Screening crystals of the NiAs type for a given volume per atom

My goal was to find, among 13 crystals of the NiAs type, one whose volume per atom comes to 24.564 Å³ within 0.600 Å³. I ran PET-OMat-S calculations in UPET 0.3.1 for one candidate at a time. These are the candidates, each with its known mean atomic mass:

```
candidate	mean atomic mass (u)
NiAs	67
InSb	118
TiSb	85
PtBi	202
CrSe	65
PbTe	167
ZnTe	96
GaPb	138
RhGe	88
PtSb	158
CrAs	63
MgPb	116
CoSi	44
```

From what we already know about crystals of the NiAs type, a larger volume per atom usually comes with a higher mean atomic mass. That guided the next pick.

I began with NiAs and found a volume per atom of 14.370 Å³. That was too low. I tried GaPb next, with a mean atomic mass of 138 u, which is higher, and found 27.437 Å³. Joining the last two results with a straight line, I expected the target at a mean atomic mass of roughly 122 u. So I took InSb (118 u) and got 29.611 Å³. The result for InSb moved away from the target, against the rule of thumb, so the mean atomic mass clearly isn't all that counts. I carried on with the search. To bring the value down, the search moves to a lower mean atomic mass. With 85 u, TiSb is chosen, and it gives 22.331 Å³. A straight line through the last two results puts the target at a mean atomic mass of about 95 u. Of the crystals left, ZnTe comes nearest (96 u), and it gave 24.204 Å³. So this is the crystal I was looking for, and I stopped after five runs.